The mean nearest-neighbour distance of Si2GeSn3N8 (Cm) should come to 1.8909 Å, within 0.0010 Å. Calculations in the unnamed code with PBEsol show at which pressure this happens. Runs are possible only at 0, 2.5, 5 and 10 GPa.

A run at 0 GPa opens the search with 1.9151 Å. The value so far is too high. Since pressure usually brings the atoms closer together, the next run uses 2.5 GPa. It gives 1.9084 Å. The last two runs, joined by a straight line, point to about 9.0 GPa. The next run, at 10 GPa, the nearest available setting, gives 1.8903 Å. The result is close enough to the target of 1.8909 Å. The search stops here.